I want to know at what pressure the Fermi velocity of Fe3Si (Fm-3m) comes to 2.112 ×10⁵ m/s, within 0.080 ×10⁵ m/s, and I determine this from PBE calculations run in GPAW 26.7.0. I can run the calculation at 0, 5, 10 and 20 GPa and at no other setting.

My first setting was 0 GPa, which gives 2.633 ×10⁵ m/s. The first run was at the end of the setting range, and its value was too high. With only one direction left, I moved to 10 GPa, which gave 2.285 ×10⁵ m/s. Since the change went the right way but fell short, the next setting is 20 GPa, further along. Result: 1.864 ×10⁵ m/s. I found no setting that works. 10 GPa and 20 GPa are adjacent settings whose results bracket 2.112 ×10⁵ m/s, yet both miss it by more than the tolerance. The nearer one is 10 GPa, at 2.285 ×10⁵ m/s. Linear interpolation puts the target at roughly 14.1 GPa.